# Selecting from crystals of space group Pbcn that contain oxygen by band gap

Which of 12 crystals of space group Pbcn that contain oxygen has a band gap of 2.8 eV, within 0.1 eV? We calculate the band gap for one candidate at a time, with r2SCAN in the unnamed code.

Here is the formation energy of each candidate, as known from earlier calculations.

```json
[
  {"candidate": "LaSbO4", "formation energy (eV/atom)": -2.579},
  {"candidate": "TiO2", "formation energy (eV/atom)": -3.324},
  {"candidate": "ZnSe2O5", "formation energy (eV/atom)": -1.015},
  {"candidate": "PbO2", "formation energy (eV/atom)": -0.967},
  {"candidate": "Y2O3", "formation energy (eV/atom)": -3.829},
  {"candidate": "In2O3", "formation energy (eV/atom)": -1.811},
  {"candidate": "TaAlO4", "formation energy (eV/atom)": -3.209},
  {"candidate": "HfO2", "formation energy (eV/atom)": -3.775},
  {"candidate": "SiO2", "formation energy (eV/atom)": -2.821},
  {"candidate": "SnO2", "formation energy (eV/atom)": -1.853},
  {"candidate": "NbAlO4", "formation energy (eV/atom)": -3.076},
  {"candidate": "ZnS2O5", "formation energy (eV/atom)": -1.235}
]
```

We draw on earlier results for crystals of space group Pbcn that contain oxygen. In these, a higher formation energy mostly means a smaller band gap. That steers the choice.

The first candidate is In2O3. Its band gap comes out as 1.6 eV.

Too low. LaSbO4 has a lower formation energy, -2.579 eV/atom. Its result is 3.9 eV.

We need a lower value, so we move to a higher formation energy. SnO2 has -1.853 eV/atom and gives 2.1 eV.

The search ends here without a match. The results so far and the search rule place the wanted formation energy between -2.579 eV/atom and -1.853 eV/atom. No untried candidate falls in that range. The closest result is that of SnO2, with 2.1 eV.